## LiNbO3 (R-3c) and its minimum direct gap: a scan of pressure

The aim is to find the pressure at which the minimum direct gap of LiNbO3 (R-3c) reaches 2.724 eV, to within 0.008 eV. This is determined from calculations with PBEsol in VASP 6.6.1. Results can only be obtained for 0, 4, 8, 12 and 16 GPa.

The search begins at 0 GPa, which gives 2.646 eV. A value below the target from the first run, taken at an end of the range, leaves only one direction open. Next in that direction is 4 GPa, with a result of 2.688 eV.

The last two runs, joined by a straight line, reach the target at approximately 7.4 GPa. The next run is therefore at 8 GPa, which gives 2.727 eV. As this is within the tolerance around the target, the search ends.